We want the density of states near the Fermi level of TaNbC2 (C2/m) to be 0.41 states/eV per atom, give or take 0.01 states/eV per atom. The setting we change is the share of Ta replaced by V. Each run is a PBEsol calculation in VASP. The calculations can be done at 0, 33.3, 66.7 and 100 %. No other settings are available.

Our first setting is 100 %. It gives 0.46 states/eV per atom.

The first run sat at one end of the settings, and the value was too high. There is nowhere to go but the other way. So the next run uses 33.3 %, which gives 0.38 states/eV per atom.

A straight line through the last two runs reaches the target at about 58 %. The nearest available setting is 66.7 %. It gives 0.41 states/eV per atom.

Good, that is within the tolerance. No more runs are needed.